# Searching crystals of space group P-6m2 that contain sulfur for a target density

Search over 10 crystals of space group P-6m2 that contain sulfur for a density of 4.719 g/cm³, within 0.070 g/cm³. One LDA calculation per candidate, run in CP2K.

Candidates with their known mean atomic mass:

```
candidate  mean atomic mass (u)
In2SeS                       85
TiMoS4                       45
GaBS2                        36
MoSnS4                       57
CdSiS2                       51
Y2GaInS6                     55
Ga2SeS                       63
Al2SeS                       41
MoSnTe2S2                    89
CdZnS2                       60
```

Earlier results for crystals of space group P-6m2 that contain sulfur show that those with a higher mean atomic mass mostly have a higher density. This guides the choice of the next candidate.

Run 1, MoSnTe2S2: 6.560 g/cm³. The result is too high. Moving to a lower mean atomic mass, Y2GaInS6 at 55 u gives 4.071 g/cm³. Drawing a straight line through the last two results gives about 64 u for the mean atomic mass. Of those left, Ga2SeS (63 u) is nearest: 4.691 g/cm³. This crystal is the one that was looked for, and the search ends.